This search asks which biaxial strain in its plane gives TlI (single layer) an electron affinity of 2.89 eV, to within 0.01 eV. Each step is a rev-vdW-DF2 calculation in VASP. Each candidate setting must come from this list: 0, +1.5, +3 and +6 %.

We start at 0 % and obtain 2.69 eV. No setting lies past the first one, and that first run gives a value that is too low. The search therefore turns to the remaining side and tries +3 %, which produces 2.82 eV. A linear estimate places the target around +4.6 %. We take the nearest setting, +6 %, and obtain 2.89 eV. This one is within the tolerance, and the search finishes.

For reference, the table gathers all of these runs in the order they happened.

```
strain (%)	electron affinity (eV)
0	2.69
3	2.82
6	2.89
```